### Finding the right share of Ge replaced by Si for a chosen formation energy in GeSn (I-4m2)

We look for the share of Ge replaced by Si that gives GeSn (I-4m2) a formation energy of 0.135 eV/atom, within 0.004 eV/atom. Each run is a PET-OMAD-S calculation in UPET 0.3.1. Runs were possible at a fixed set of settings only. These were 0, 33.3, 66.7 and 100 %.

We start at 0 %. The result is 0.056 eV/atom. A value that is too low at an end of the range leaves just one direction to go. So the search moves to 33.3 %. This run gives 0.088 eV/atom. A straight line through the last two runs hits the target at about 82 %. The nearest available setting is 66.7 %. It gives 0.117 eV/atom. A linear estimate puts the target at roughly 87 %. We try 100 %, the nearest setting, and get 0.132 eV/atom. The value is within the tolerance. No further runs are needed.